I searched 16 crystals of two elements for one with a longitudinal speed of sound of 2.75 km/s, allowing 0.20 km/s either way. The longitudinal speed of sound of each candidate came from a separate SCAN calculation in VASP 6.6.1. Earlier calculations give the mean nearest-neighbour distance for every candidate, listed here:

| candidate | structure | mean nearest-neighbour distance (Å) |
|---|---|---|
| HfRu | CsCl type | 2.774 |
| ZrN | rock salt | 2.292 |
| AlSb | wurtzite | 2.670 |
| AlAs | zinc blende | 2.456 |
| SnSe | rock salt | 3.001 |
| CsF | rock salt | 2.995 |
| HfO2 | P4_2/mnm | 2.070 |
| AlPd | CsCl type | 2.626 |
| GaAs | zinc blende | 2.453 |
| LiF | rock salt | 1.987 |
| ZnO | zinc blende | 1.971 |
| VC | rock salt | 2.072 |
| InN | rock salt | 2.325 |
| KI | rock salt | 3.529 |
| PbSe | rock salt | 3.075 |
| ZrRu | CsCl type | 2.820 |

A helpful pattern from earlier work on crystals of two elements is that those with a larger mean nearest-neighbour distance mostly have a lower longitudinal speed of sound. We can use that to decide which candidate to try. The search begins with GaAs. Its longitudinal speed of sound is 4.75 km/s. Too high, so the next choice is a crystal whose mean nearest-neighbour distance is larger. That is CsF, at 2.995 Å, and it comes out at 3.03 km/s. A straight line through the last two results puts the target at a mean nearest-neighbour distance of about 3.083 Å. Of the crystals left, PbSe comes nearest (3.075 Å), and it gives 3.39 km/s. This time the rule of thumb failed: PbSe ended up further from the target. Clearly there is more to it than the mean nearest-neighbour distance, but the search continues. To bring the value down, we pick a crystal with a larger mean nearest-neighbour distance: KI, at 3.529 Å. This gives 2.68 km/s. This is close enough to the target of 2.75 km/s, so the search ends here, after four runs.